One of 12 crystals that contain vanadium with a formation energy of -0.53 eV/atom, within a tolerance of 0.10 eV/atom, is sought. The candidates are calculated in turn with PBEsol, using VASP. The mean nearest-neighbour distance of each candidate is known from earlier calculations and is listed in the table below.

```json
[
  {"candidate": "CsV2P2", "structure": "I4/mmm", "mean nearest-neighbour distance (Å)": 2.6021},
  {"candidate": "Hf6NbVN8", "structure": "P2/m", "mean nearest-neighbour distance (Å)": 2.2012},
  {"candidate": "LaEuVPO8", "structure": "I-4m2", "mean nearest-neighbour distance (Å)": 1.7600},
  {"candidate": "LiVO2", "structure": "R-3m", "mean nearest-neighbour distance (Å)": 2.0077},
  {"candidate": "NaV2HO6", "structure": "R3", "mean nearest-neighbour distance (Å)": 1.6904},
  {"candidate": "VO2", "structure": "I4_1/amd", "mean nearest-neighbour distance (Å)": 1.9028},
  {"candidate": "NbV3N5", "structure": "Cm", "mean nearest-neighbour distance (Å)": 1.9732},
  {"candidate": "ZrVHg", "structure": "I4mm", "mean nearest-neighbour distance (Å)": 2.8980},
  {"candidate": "Hf3VC2N2", "structure": "P3m1", "mean nearest-neighbour distance (Å)": 2.2327},
  {"candidate": "V10Si3Ge3", "structure": "P-62m", "mean nearest-neighbour distance (Å)": 2.4280},
  {"candidate": "HfV2CN2", "structure": "I4/mmm", "mean nearest-neighbour distance (Å)": 2.0472},
  {"candidate": "VInC2", "structure": "P6_3mc", "mean nearest-neighbour distance (Å)": 1.9448}
]
```

For crystals that contain vanadium, a larger mean nearest-neighbour distance has mostly been found to go with a higher formation energy in earlier results, and the choice of the next candidate is guided accordingly.

As the first candidate, LiVO2 is taken. Its formation energy comes out as -2.34 eV/atom. Since the value falls short of the target, a candidate with a larger mean nearest-neighbour distance is chosen, namely V10Si3Ge3 (2.4280 Å). The calculation yields -0.48 eV/atom. With this, the crystal that was sought has been found.